Out of 10 films that contain sodium, which one has an ionisation energy of 6.206 eV, within 0.200 eV? We calculate ionisation energy one candidate at a time with HSE06@PBE in GPAW. Before any of this, the crystal structures were relaxed using PBE.

Earlier calculations give us the band gap for each candidate, listed here:

| candidate | crystal structure | film | band gap (eV) |
|---|---|---|---|
| NaLiSe(110) | – | 10 Å, Li at the surface | 3.1 |
| RbNaICl(110) | P4mm | 9.7 Å | 4.7 |
| Na2SO4(001) | Fddd | 12.5 Å | 6.5 |
| NaAlAsI(110) | Fmmm | 5.9 Å | 1.4 |
| Na2HgO2(110) | I4/mmm | 4.9 Å | 3.5 |
| NaBiSeS(11-20) | R3m | 8.3 Å | 2.4 |
| Na2LiF3(10-10) | P-3m1 | 5.5 Å | 7.8 |
| NaBiTe2(11-20) | R-3m | 4.5 Å | 2.2 |
| KNaY2F8(11-20) | – | 8 Å, Na at the surface | 8.5 |
| Na4SnS4(001) | P-42_1c | 14.0 Å | 3.0 |

So to pick the next candidate, we lean on what earlier results show for films that contain sodium: those with a larger band gap mostly have a higher ionisation energy.

The first candidate is KNaY2F8(11-20), which gives 9.753 eV. The value being too high, the search turns to Na2HgO2(110), which has a smaller band gap (3.5 eV). Its calculated value is 6.094 eV. That's within the tolerance of the target, so we have found our crystal.